One candidate at a time, MACE-MPA-0 calculations in MACE 0.3.16 are used to find which of 11 crystals that contain tin reaches a longitudinal speed of sound of 8.0 km/s, to within 0.1 km/s.

For reference, the mean nearest-neighbour distance of each candidate, known from previous calculations, is tabulated here.

| candidate | mean nearest-neighbour distance (Å) |
|---|---|
| Mn2CdSnO6 (R3) | 2.0140 |
| SnS2 (Fd-3m) | 2.5938 |
| SnPb2Se3 (P-3m1) | 3.0723 |
| Ge2SnTeSe2 (P3m1) | 2.7928 |
| SiGe2SnO8 (Imm2) | 1.8675 |
| Ta4SnPbC4 (P3m1) | 2.1716 |
| Ni3Ag2Sn2 (Cm) | 2.5548 |
| BaCdSn2O6 (R3) | 2.1640 |
| Ga2Cd3SnO8 (Cm) | 2.0506 |
| YPtSn2 (P4/mmm) | 3.1362 |
| YMn6Ge4Sn2 (P-6m2) | 2.6620 |

Previous results show that, for crystals that contain tin, the mean nearest-neighbour distances and longitudinal speeds of sound mostly move in opposite directions: a larger mean nearest-neighbour distance goes with a lower longitudinal speed of sound. The choice was made accordingly.

The first candidate is BaCdSn2O6. Its longitudinal speed of sound comes out as 4.7 km/s.

To raise the value, SiGe2SnO8 is calculated (mean nearest-neighbour distance 1.8675 Å, smaller): 8.0 km/s.

The crystal sought is therefore this one. No further candidates were examined.